The question is which pressure brings the Fermi velocity of InCuO2 (P4mm) to 6.04 ×10⁵ m/s, within 0.05 ×10⁵ m/s. Calculations with TPSS in VASP answer it. The structures were relaxed beforehand with PBE. Runs are possible only at 0, 4, 8, 12 and 16 GPa.

The search starts at 0 GPa. The result is 4.95 ×10⁵ m/s. The first setting lay at the edge of the range. The resulting value was too low. The search could only continue in one direction. It continued with 8 GPa. The value there is 6.07 ×10⁵ m/s. The result lies within the tolerance. No further runs are needed. Between the runs, the value 6.04 ×10⁵ m/s would fall at roughly 7.79 GPa.